The question here is at which strain along [001] under uniaxial stress the minimum direct gap of SiGeO4 (Cmmm) reaches 5.739 eV, within 0.020 eV. We answer it with PBE0@PBE calculations in GPAW. Before these calculations, all structures had been relaxed with PBEsol. Runs can be done at -1.2, 0, +1.2 and +2.4 %, but not at any setting in between or beyond.

At 0 %, the first result is 5.886 eV. Since the result is too high and the direction is not yet known, we make a second run at +2.4 %. The result is 5.612 eV.

Drawing a straight line through the last two points puts the target near +1.3 %, so we run at +1.2 %, the closest setting available, and get 5.749 eV. This lies within the tolerance, and we stop here after three runs.